Using CHGNet 0.3.0 in the chgnet package, I looked for the biaxial strain in the (001) plane that brings the volume per atom of AlGa2SbP2 (Imm2) to 23.05 Å³, to within 0.02 Å³. I should say that runs are possible at -2.25, -1.5, -0.75 and 0 % and at nothing in between.

The first run, at 0 %, gave 23.23 Å³.

Up to now the value is too high. It is known that stretching a crystal usually gives it more volume. Following that, the search moves on to -1.5 %, where the result is 23.05 Å³. That meets the target within the tolerance, so there was no need to go further. In all, the search used two runs.